Dependence of the volume per atom of CaCu2Si2 (I4/mmm) on pressure

The question is which pressure brings the volume per atom of CaCu2Si2 (I4/mmm) to 15.64 Å³, within 0.06 Å³. It is answered by PET-OMat-S calculations carried out with UPET 0.3.1. Runs are available at 0, 2, 4, 6 and 8 GPa and at no intermediate or further settings.

Starting at 8 GPa, the calculated value is 15.12 Å³.

So far the result is too low. From physics, pressure lowers the volume per atom. Accordingly, 6 GPa was run next, and it gave 15.37 Å³.

A linear estimate from the last two results gives about 3.8 GPa. The closest setting that can be used is 4 GPa, and it gives 15.64 Å³.

This is sufficiently close to the target of 15.64 Å³, so the search ends after three runs.